The target is a Debye temperature of 341 K, within 10 K. The candidates are 14 crystals of three elements. Each is calculated in turn with SevenNet-0 in SevenNet. Each candidate's mean nearest-neighbour distance was calculated before. The values are listed here.

| candidate | structure | mean nearest-neighbour distance (Å) |
|---|---|---|
| Ni3Si2Ge | Pm | 2.3462 |
| ZrCoAs | half-Heusler | 2.5420 |
| LiSbF4 | R-3m | 2.1732 |
| AlInO3 | R-3 | 1.9526 |
| AlCuAg | P3m1 | 2.6020 |
| TiNb3Ru4 | P4/mmm | 2.7048 |
| Ga4PN3 | P-43m | 2.0621 |
| CoNiPt | P3m1 | 2.5156 |
| Zn2SiO4 | Cmmm | 1.8304 |
| NiPdSn2 | P-3m1 | 2.6529 |
| Ca3SnS | Pm-3m | 2.8669 |
| Fe2NiPt | Cmmm | 2.5754 |
| La3AlO6 | R-3 | 2.1167 |
| MoSnS4 | Imma | 2.4676 |

Earlier results for crystals of three elements show a pattern. Those with a larger mean nearest-neighbour distance mostly have a lower Debye temperature. This guides the choice.

1. The search begins with AlInO3. It gives 543 K.
2. The result lies above the target. So we move to a larger mean nearest-neighbour distance. Fe2NiPt, with 2.5754 Å, gives 313 K.
3. The linear estimate from the last two results is a mean nearest-neighbour distance of about 2.4996 Å. The closest remaining candidate is CoNiPt, with 2.5156 Å. Its result is 339 K.

This crystal is the one we were looking for. The search ends.